The aim was to find the pressure for which Li2AuBi (F-43m) has a volume per atom of 18.74 Å³, to a tolerance of 0.10 Å³. Calculations were carried out with MACE-MPA-0 in MACE 0.3.16. Runs are available at 0, 2.5, 5 and 7.5 GPa and at no other settings.

An initial calculation at 0 GPa returned 19.62 Å³.

The value obtained so far was too high. Since pressure lowers the volume per atom, the next run used 2.5 GPa, which gave 18.69 Å³.

The result is within the tolerance, and no further runs were needed. In total the search took two runs.

An interpolation between the runs indicates that 18.74 Å³ itself would be obtained at roughly 2.37 GPa.